# Searching crystals of space group C2/m for a target longitudinal speed of sound

Among 9 crystals of space group C2/m, we want the one that reaches a longitudinal speed of sound of 6.25 km/s, within 0.20 km/s. We compute the longitudinal speed of sound with PET-OMat-S in UPET, one crystal after another. The table below collects the volume per atom of each candidate, as earlier calculations give it.

| candidate | volume per atom (Å³) |
|---|---|
| MnFe2Co2 | 11.548 |
| Ta5WC6 | 11.095 |
| Sc2Al3GaN6 | 9.708 |
| Al8Sn3C3 | 17.977 |
| Sc5Al2N7 | 10.731 |
| TaAg5 | 17.684 |
| Ga4Ni3 | 14.611 |
| Fe4Co2NiPt | 11.994 |
| Rh2Ru5 | 13.869 |

Earlier results for crystals of space group C2/m show that those with a larger volume per atom mostly have a lower longitudinal speed of sound. We use that to pick which candidate to try.

1. First up is MnFe2Co2. It comes out at 5.51 km/s.
2. Since we're below the target, we try Sc5Al2N7, with its smaller volume per atom of 10.731 Å³. It gives 9.80 km/s.
3. A straight line through the last two results aims at a volume per atom near 11.407 Å³. So we run Ta5WC6, whose volume per atom of 11.095 Å³ is the closest left, and get 6.24 km/s.

That is the one we want, so we stop the search after three runs.